Search over biaxial strain in the (100) plane for a target volume per atom in TiTaSiGe (Pmn2_1)

Using PBEsol in CP2K 2026.2, the biaxial strain in the (100) plane is varied until the volume per atom of TiTaSiGe (Pmn2_1) lies within 0.01 Å³ of 15.74 Å³. Only the settings -1.5, -1, -0.5 and 0 % were available for the runs.

The search begins at −0.5 %, with a result of 15.68 Å³. The value so far is too low. Since stretching a crystal usually gives it more volume, the next setting is 0 %, which gives 15.74 Å³. Here the target of 15.74 Å³ is met within the tolerance, after two runs in total.